Calculations with Stillinger-Weber in LAMMPS are used to track down the share of S replaced by Te at which the lattice parameter b of Cd6SeS5 (Cm) comes to 4.15 Å, allowing a margin of 0.02 Å. Runs are available at 0, 20, 60, 80 and 100 % and at no other settings.

Starting at 80 %, the calculation returns 4.44 Å. This result is above the target, and one run alone cannot show which way the setting should move, so the next run is made at 60 %, giving 4.35 Å. On a linear estimate, the target lies at about 16 %. The nearest setting that can be used is 20 %, and it gives 4.21 Å. A linear estimate from the last two runs points to roughly 3 %, so the next run uses the nearest available setting, 0 %, and yields 4.15 Å. That falls inside the tolerance, which brings the search to a close.